This page records a search among 13 crystals that contain gallium for a maximum zone-centre phonon frequency without LO shift of 1015.9 cm⁻¹, within 10.0 cm⁻¹. Each candidate is calculated in turn with PET-OMat-S+D3(BJ) in UPET. Values of bulk modulus, known for each candidate from previous calculations, are summarised in the following table.

| candidate | structure | bulk modulus (GPa) |
|---|---|---|
| Ga3SbAsP | Cm | 63 |
| GaInN2 | P3m1 | 143 |
| Sc5GaInN7 | Cm | 200 |
| GaAuBr4 | C2/m | 14 |
| AlGa2InTe4 | P3m1 | 27 |
| Ga2InSe3 | Cm | 29 |
| AlGaB2N4 | Cm | 250 |
| AlGaIn2Sb3As | Amm2 | 50 |
| Al2GaSbP2 | P3m1 | 68 |
| GaSb3Te4Se2 | Pm | 41 |
| LiGa2AgS4 | I-42m | 60 |
| GaIn2As2P | I-4m2 | 61 |
| Al2Ga5InP8 | Cm | 80 |

The candidates were chosen with the help of a trend seen in earlier results for crystals that contain gallium: where the bulk modulus is higher, the maximum zone-centre phonon frequency without LO shift is mostly higher as well.

Sc5GaInN7 is calculated first, and its maximum zone-centre phonon frequency without LO shift comes out as 644.3 cm⁻¹. Since the value is too low, a higher bulk modulus is looked for. AlGaB2N4 (250 GPa) is chosen and gives 1015.9 cm⁻¹. With this, the sought crystal is found, and no further candidates were calculated.